At which strain along [110] under uniaxial stress does the density of YSc2InN4 (I-4m2) reach 5.715 g/cm³ within 0.005 g/cm³? Determined by calculations with PET-OMat-S in UPET 0.3.1. Only the settings -3, -2, -1 and 0 % are available for runs.

First run at 0 % gives 5.686 g/cm³.

It is known that stretching a crystal usually lowers its density. With the value too low, this favours -1 %, which gives 5.718 g/cm³. The search is complete after two runs, as this result lies within tolerance.